Among 11 crystals of space group R3m that contain nitrogen, we seek one with an elastic constant C44 of 190.72 GPa within 6.00 GPa. The elastic constant C44 is calculated for one candidate at a time with PET-OMAD-S in UPET 0.3.1. For each candidate, the formation energy has been determined in earlier calculations. These values are collected below.

| candidate | formation energy (eV/atom) |
|---|---|
| InBPN | -0.2240 |
| Ga5As2P2N | -0.2314 |
| Y2ScGaN4 | -1.4316 |
| Ga2PN | -0.2527 |
| Y2Sc2GaN5 | -1.5575 |
| Ga7P3N4 | -0.2957 |
| Hf2TiNbN4 | -1.7418 |
| ZrHf3CN3 | -1.7583 |
| Ga5As2PN2 | -0.1683 |
| HfSi4GeN8 | -0.9362 |
| YSc3In3N7 | -1.0692 |

Earlier results for crystals of space group R3m that contain nitrogen show that those with a higher formation energy mostly have a lower elastic constant C44. This tendency guides the choice of candidates.

1. The first candidate is Ga7P3N4, with a calculated elastic constant C44 of 50.80 GPa.
2. The value lies below the target. The next candidate, ZrHf3CN3, has a lower formation energy of -1.7583 eV/atom and gives 190.60 GPa.

Accordingly, this is the crystal in question, and the search ends here.